## Pressure and the density of Li2Se (antifluorite)

The question addressed here is at which pressure the density of Li2Se (antifluorite) comes to 3.048 g/cm³ within 0.020 g/cm³. Calculations with PET-OMAD-S in UPET provide the answer. Calculations are available only at the settings 0, 1.5, 3 and 6 GPa.

A first calculation at 6 GPa yields 3.363 g/cm³.

Physical reasoning fixes the next step. The present value is too high, and pressure raises the density, so the search continues with 1.5 GPa, giving 3.058 g/cm³. The target of 3.048 g/cm³ is thereby met within the tolerance, and the search ends after two runs.